Identifying a crystal with a given density of states near the Fermi level among crystals that contain zirconium

For 10 crystals that contain zirconium, the density of states near the Fermi level is computed candidate by candidate with PBEsol+SOC in FLEUR MaX-R8.1 until one reaches 0.159 states/eV per atom within 0.030 states/eV per atom. All structures had been relaxed with PBEsol prior to these calculations. The following table lists the known mean atomic mass of each candidate.

```
candidate         mean atomic mass (u)
Zr2NiPt (P4/mmm)                 109.1
ZrTaAl2 (P4/mmm)                  81.5
Zr2AgPt (P4/mmm)                 121.3
ZrB2 (P6/mmm)                     37.6
ZrC (rock salt)                   51.6
ZrN (rock salt)                   52.6
ZrRu (CsCl type)                  96.1
Zr2Ag (I4/mmm)                    96.8
Zr2CuPt (P4/mmm)                 110.3
Zr2CN (P4/mmm)                    52.1
```

The selection is guided by earlier results for crystals that contain zirconium: in these, mean atomic mass and density of states near the Fermi level mostly increase together. The first calculation, for Zr2CuPt, yields 0.892 states/eV per atom. Since the result is too high, the next candidate has a lower mean atomic mass. ZrC, with 51.6 u, gives 0.149 states/eV per atom. With this result, the crystal matching the target of 0.159 states/eV per atom is found.